At which biaxial strain in the (0001) plane does Sr2CaO3 (P-3m1) have a mean nearest-neighbour distance of 2.5049 Å, within 0.0020 Å? We answer this question with rigid-ion Morse calculations in LAMMPS. Our runs are limited to the settings -2.4, -1.2, 0, +1.2 and +2.4 %.

At 0 %, our first run yields 2.4906 Å. So far the result is too low. We know that stretching a crystal usually moves its atoms apart. This points to +2.4 %, which yields 2.5118 Å. Drawing a straight line through the last two results, we place the target at about +1.6 %. At +1.2 %, the nearest setting we can use, the result is 2.5012 Å. The target of 2.5049 Å lies between the results for +1.2 % and +2.4 %, two neighbouring settings, but neither result falls within the tolerance. The closest is +1.2 %, with 2.5012 Å. A straight line between the two results reaches the target at about +1.6 %.

The following table summarises each run of this search in the order it takes place.

| strain (%) | mean nearest-neighbour distance (Å) |
|---|---|
| 0 | 2.4906 |
| 2.4 | 2.5118 |
| 1.2 | 2.5012 |